I wanted to find the biaxial strain in the (0001) plane at which C (P6_3/mmc) had a mean nearest-neighbour distance of 1.3950 Å, to within 0.0020 Å, and ran LDA calculations in Quantum ESPRESSO to find it. The calculations could only be run at -2.4, -1.6, -0.8 and 0 %.

Starting at 0 %, I got 1.4107 Å.

With the result too high, I used the fact that stretching a crystal usually moves its atoms apart to pick the side of the next step. -0.8 % gave 1.3995 Å.

The step was in the right direction but too small. Going further to -2.4 % gave 1.3769 Å.

The target was bracketed by the runs at -2.4 % and -0.8 %. A run at -1.6 %, between those, gave 1.3882 Å.

I stopped once it was clear that no setting would work. -1.6 % and -0.8 % are neighbours, and their results enclosed 1.3950 Å, but neither came within the tolerance. A straight line through the two results crosses the target at about -1.12 %. The closest actual result was 1.3995 Å, for -0.8 %.

For reference, these were all the runs, in the order they were done:

```
strain (%)  mean nearest-neighbour distance (Å)
0                                        1.4107
-0.8                                     1.3995
-2.4                                     1.3769
-1.6                                     1.3882
```